### Finding a crystal with a set shear modulus among crystals that contain aluminium

Which of 11 crystals that contain aluminium reaches a shear modulus of 23 GPa? A deviation of up to 2 GPa is accepted. The candidates are calculated one after the other, using SevenNet-0 in SevenNet.

The following table gives the formation energy of the candidates. These values come from earlier calculations.

| candidate | structure | formation energy (eV/atom) |
|---|---|---|
| Al2In2SbAs2P | Pmm2 | -0.3030 |
| ScAlBi2O6 | P-6m2 | -2.1613 |
| Sc3Al2InN6 | Cm | -1.2752 |
| Sc2Al2SiO8 | C2/m | -3.0162 |
| ScTiAlBiO6 | R3 | -2.5876 |
| Zr10Al3Sn3 | P-62m | -0.4841 |
| Al5CoCu3 | P2/m | -0.0342 |
| AlInO3 | R-3c | -2.2148 |
| Al2NiRh | P4/mmm | -0.8778 |
| AlGaInSb3 | P3m1 | -0.1387 |
| Al5AsP4 | I-4m2 | -0.6176 |

Earlier results for crystals that contain aluminium show a trend. Those with a higher formation energy mostly have a lower shear modulus. This guides the choice of candidates.

First, AlInO3 is tried. Its shear modulus is 60 GPa.

The value lies above the target. So the next candidate should have a higher formation energy. Al2NiRh is chosen, at -0.8778 eV/atom. Its result is 34 GPa.

The target should lie near a formation energy of -0.3121 eV/atom, by a straight line through the last two results. Al2In2SbAs2P has -0.3030 eV/atom, the nearest value left. The calculation gives 22 GPa.

This crystal matches the target of 23 GPa. The search is complete after three runs.